Crystals that contain sulfur: selection by density of states near the Fermi level

The question addressed was which of 8 crystals that contain sulfur would have a density of states near the Fermi level of 0.30 states/eV per atom with a tolerance of 0.01 states/eV per atom. Calculations with HSEsol in the unnamed plane-wave code were performed on one candidate at a time.

For each candidate, the mean nearest-neighbour distance obtained in earlier calculations is listed in the table that follows.

```
candidate	structure	mean nearest-neighbour distance (Å)
TaS	NiAs type	2.49
NiS	NiAs type	2.33
Zr2S	P6_3/mmc	2.62
Ti2S	P6_3/mmc	2.43
NbS	NiAs type	2.49
CdSnS2	P4/mmm	2.78
CdPbS2	P4/mmm	2.83
Hf2S	P6_3/mmc	2.60
```

Among crystals that contain sulfur, a larger mean nearest-neighbour distance had been found mostly to go with a lower density of states near the Fermi level in earlier results. The search made use of this trend. The first candidate was CdPbS2, whose density of states near the Fermi level came out as 0.08 states/eV per atom. As the value fell short of the target, the next candidate was Hf2S, whose mean nearest-neighbour distance was smaller at 2.60 Å. The result was 0.31 states/eV per atom. This crystal satisfied the requirement of 0.30 states/eV per atom, and the search closed after two runs.